For Ta4C3N (Fmm2), what shear strain between [100] and [010] gives a mean nearest-neighbour distance of 2.227 Å within 0.001 Å? Calculations with PBEsol, done in Quantum ESPRESSO, will tell us. Only a fixed set of settings is available for the runs, namely 0, +1.12, +2.25 and +3.38 %.

A first run at 0 % returns 2.232 Å. With the starting setting at one extreme and its result too high, the remaining options all lay in one direction. Following that direction, +2.25 % was run next and gave 2.215 Å. Assuming the result changes linearly through the last two runs, the target lies at about +0.7 %. Using the nearest possible setting, +1.12 %, we obtain 2.225 Å. Here the search stops without success. Settings 0 % and +1.12 % sit next to each other, and their results fall on either side of 2.227 Å, but neither is close enough. The nearer one is +1.12 %, which gave 2.225 Å. Drawing a straight line between the two results puts the target at roughly +0.8 %.